**A search among crystals of three elements for a prescribed refractive index**

Which of 11 crystals of three elements has a refractive index of 1.83 (tolerance 0.04)? Candidates are evaluated sequentially with PBEsol in VASP 6.6.1.

Previously calculated band gaps for all candidates are as follows.

| candidate | structure | band gap (eV) |
|---|---|---|
| HfTi2O6 | C2 | 3.80 |
| AcClO | P4/nmm | 4.18 |
| Si2SnC3 | Cmc2_1 | 2.38 |
| Ba4SeS3 | Pm-3m | 1.97 |
| YAl4N5 | I4/m | 2.34 |
| La2Br5Cl | Pm | 3.27 |
| NaBO2 | I-42d | 6.12 |
| B2AsP | P3m1 | 0.89 |
| ScNbO4 | P-4m2 | 1.82 |
| InH3O3 | P6_3/m | 2.53 |
| Nb2MoO8 | Cmm2 | 1.29 |

Among crystals of three elements, previous calculations indicate that those with a larger band gap mostly have a lower refractive index, which is used to select the next candidate.

Starting with La2Br5Cl, the refractive index is 2.13. The next candidate, HfTi2O6, has a larger band gap of 3.80 eV, chosen because the last result was too high. Its result is 1.81. This crystal is therefore identified as the one sought, and no further candidates are examined.